We want to find, among 10 crystals of space group P3m1, one with a density of 4.098 g/cm³, give or take 0.200 g/cm³. Candidates are calculated one after another with PBEsol in VASP. The following table lists the candidates together with their mean atomic mass, known beforehand.

| candidate | mean atomic mass (u) |
|---|---|
| ZrHfSiSe6 | 85.74 |
| SiGe4Sn3 | 84.34 |
| Si6Ge5Sn | 54.20 |
| Cu3AgPt2 | 114.78 |
| MgZnCd2Se4 | 78.80 |
| NaLiTe2 | 71.28 |
| ZrHfSnS6 | 64.53 |
| CoPtRuSi6 | 58.18 |
| Si3Ge13 | 64.28 |
| NiAg2Sn | 98.29 |

Earlier results for crystals of space group P3m1 show that those with a higher mean atomic mass mostly have a higher density, which guides the choice. The first candidate is Cu3AgPt2, and its density comes out as 14.005 g/cm³. Since the value is too high, a crystal with a lower mean atomic mass comes next. That is CoPtRuSi6, at 58.18 u, and it yields 6.730 g/cm³. The result is too high. Choosing a lower mean atomic mass, we take Si6Ge5Sn, whose mean atomic mass is 54.20 u, and get 4.054 g/cm³. This is the crystal in question, found after three runs.